# Screening crystals of space group P4/nmm that contain nitrogen for a target Drude plasma energy

Which of these 8 crystals of space group P4/nmm that contain nitrogen has a Drude plasma energy of 5.352 eV, within 0.070 eV? The Drude plasma energy is calculated with PBEsol in the unnamed code, one candidate at a time. Earlier calculations give the volume per atom of each candidate, listed below.

| candidate | volume per atom (Å³) |
|---|---|
| VWN | 10.872 |
| ZrWN | 14.169 |
| CaGaN | 15.523 |
| ZrTaN | 14.163 |
| ZrTiN | 13.563 |
| TiWN | 11.707 |
| RuMoN | 11.238 |
| RuWN | 11.348 |

In earlier results for crystals of space group P4/nmm that contain nitrogen, the ones with a larger volume per atom have mostly had a lower Drude plasma energy. We use this to pick the next candidate.

1. The first candidate is ZrWN, with a Drude plasma energy of 4.105 eV.
2. That is too low, so next comes a crystal with a smaller volume per atom: TiWN, at 11.707 Å³. It gives 5.255 eV.
3. A straight line through the last two results puts the target at a volume per atom of about 11.499 Å³. Of the crystals left, RuWN comes nearest (11.348 Å³) and gives 5.950 eV.

This search comes up empty. The results from three runs and the selection rule put the wanted volume per atom between 11.348 Å³ and 11.707 Å³, and no remaining candidate has a value in that span. For reference, the closest was TiWN at 5.255 eV.